Tuning the surface energy of ZrVNi4 (C2/m) by thickness of a film with (100) faces

Which thickness of a film with (100) faces gives ZrVNi4 (C2/m) a surface energy of 2.543 J/m² within 0.008 J/m²? Calculations with PBEsol in Quantum ESPRESSO 7.5 answer this. Runs are restricted to 3.9, 7.8, 11.7 and 15.5 Å, with no intermediate settings possible.

A first calculation at 7.8 Å returns 2.395 J/m². The value is below the target. To see the direction of change, the next run is at 11.7 Å, which gives 2.394 J/m². Since the value moved away from the target, the search turns to the other side, at 3.9 Å, which gives 2.548 J/m². This is within the tolerance, so the search ends after three runs.

All runs described above are listed below in the order they were made.

| thickness (Å) | surface energy (J/m²) |
|---|---|
| 7.8 | 2.395 |
| 11.7 | 2.394 |
| 3.9 | 2.548 |